Which of the crystals that contain bismuth has the wanted Young's modulus

The question: which of 13 crystals that contain bismuth has a Young's modulus of 26 GPa, within 2 GPa? The Young's modulus is calculated with PBE+D3(BJ) in CP2K, for one candidate at a time.

The table shows the formation energy for every candidate, taken from earlier calculations.

```
candidate          formation energy (eV/atom)
Bi2TeO2 (I4/mmm)                      -0.9515
KBiO2 (R-3m)                          -1.3740
Ag2Bi3 (P-3m1)                         0.1257
Ga2In2Bi3As (R3m)                      0.0366
AlInBi2 (P3m1)                         0.1254
BiSb (rock salt)                       0.0190
BiSb (NiAs type)                       0.0828
CsBiO2 (R-3m)                         -1.2583
RbBiO2 (R-3m)                         -1.3202
BiSb3Te4Se2 (Cm)                      -0.1808
Al4BiSb3 (Pmm2)                       -0.0425
BiSbTe3 (R3m)                         -0.1862
BiSb (R3m)                            -0.0117
```

Among crystals that contain bismuth, a higher formation energy mostly goes with a lower Young's modulus. We use this to choose the next candidate.

1. We begin with Ga2In2Bi3As. It gives 41 GPa.
2. That is too high. So we pick a crystal with a higher formation energy: Ag2Bi3, whose formation energy is 0.1257 eV/atom. It gives 26 GPa.

This is the crystal we were looking for.